Calculations with Quantum ESPRESSO 7.5 at the PBEsol level are used to find the share of Zn replaced by Cd at which MgZnO2 (Pm) has a mean nearest-neighbour distance of 1.9835 Å ± 0.0030 Å. Runs exist for 0, 33.3, 66.7 and 100 % only. Other settings are not covered.

At 100 %, the first calculation yields 2.0232 Å.

33.3 % is run second. The first run used an extreme setting and gave too high a value, which leaves only settings on one side. The value for 33.3 % is 1.9854 Å. This value meets the target within the tolerance, and the search is finished after two runs.